Which of 14 crystals that contain molybdenum reaches a mean nearest-neighbour distance of 2.80 Å, to within 0.03 Å? Candidates are calculated in turn with PET-OMAD-S in UPET.

For all candidates, the mean atomic mass is available beforehand:

```
candidate	structure	mean atomic mass (u)
MoSnO5	Amm2	42.1
NbMoSi	P-62m	72.3
WMoN2	Imm2	77.0
NbWMo6	Pmmm	106.6
Zr3Ta2MoC6	P3m1	67.0
PdMoGe	P-62m	91.7
FeMoP	Pnma	60.9
HfMo2	cubic Laves	123.5
Hf4Mo2BN	P-3m1	116.3
Nb2MoB6	R-3m	38.5
Al2Ru3Mo3	R32	80.6
WMoO6	P4mm	47.0
Zn3MoN4	P2_1	43.5
TaMoN2	P4/mmm	76.2
```

Earlier results show a trend among crystals that contain molybdenum: the mean atomic mass and the mean nearest-neighbour distance mostly rise together, so a higher mean atomic mass points to a larger mean nearest-neighbour distance. The candidates are chosen accordingly.

1. Calculation starts with Al2Ru3Mo3, whose mean nearest-neighbour distance comes out at 2.49 Å.
2. A value that is too low calls for a higher mean atomic mass, so NbWMo6, whose mean atomic mass is 106.6 u, is calculated next, giving 2.72 Å.
3. From a linear estimate, the target should correspond to a mean atomic mass of about 115.6 u. Next is Hf4Mo2BN, whose mean atomic mass of 116.3 u is nearest to that, giving 2.44 Å.
4. With Hf4Mo2BN, the result moved the wrong way, a sign that the mean atomic mass does not determine everything. The search proceeds nonetheless. With the result below the target, the search moves to a higher mean atomic mass and takes HfMo2 (123.5 u), which gives 2.80 Å.

This is the crystal that matches 2.80 Å, found after four runs.